To find which of 12 crystals that contain cobalt reaches a volume per atom of 14.23 Å³, to within 0.30 Å³, the candidates go through PBEsol calculations in VASP 6.6.1 one at a time. For each candidate, the table below gives its mean atomic mass, which is known beforehand.

```
candidate,structure,mean atomic mass (u)
CoAg,P2/m,83.40
CoPdPt2Si2Ge2,I4mm,94.62
CoCuRh4O8,F-43m,47.29
CoPtGe2,P2_1,99.82
LaAl4Co,Pmma,50.96
TiCoGe,P-62m,59.81
Al2CoOs,P4/mmm,75.78
TiAlCoRh,Pmmm,59.17
AlCoRh,P3m1,62.94
NbCo2Ag,Heusler,79.66
In2CoNiBi2,R3m,127.54
AlCo4W,F-43m,74.43
```

Earlier results for crystals that contain cobalt show that those with a higher mean atomic mass mostly have a larger volume per atom. This guides the choice of the next candidate.

We begin with AlCoRh. Its volume per atom comes out as 12.53 Å³.

The result lies below the target. We move to a crystal with a higher mean atomic mass, Al2CoOs (75.78 u), and get 12.54 Å³.

The value is below the target, so the next choice is CoAg, with a higher mean atomic mass of 83.40 u, and it gives 13.67 Å³.

A straight line through the last two results puts the target at a mean atomic mass of about 87.18 u. Of the crystals left, CoPdPt2Si2Ge2 comes nearest, at 94.62 u, and gives 14.13 Å³.

That matches the target of 14.23 Å³ within the tolerance, so the search ends with this crystal.